# Tuning SrCaTa2O6 (Imm2) to a chosen mean nearest-neighbour distance by varying the biaxial strain in the (001) plane

We want to find the biaxial strain in the (001) plane that brings the mean nearest-neighbour distance of SrCaTa2O6 (Imm2) to 2.0806 Å, give or take 0.0010 Å, using PET-OMAD-S in UPET. Runs can be done at -3.6, -2.4, -1.2 and 0 %, but not at any setting in between or beyond.

The search begins at 0 %, with a result of 2.1043 Å. The value we have is too high, and we know that stretching a crystal usually moves its atoms apart. That points us to -2.4 %. This run gives 2.0886 Å. Drawing a straight line through the last two points puts the target near -3.6 %, so we run at -3.6 %, the closest setting available, and get 2.0799 Å. This result is close enough, so no further runs are needed.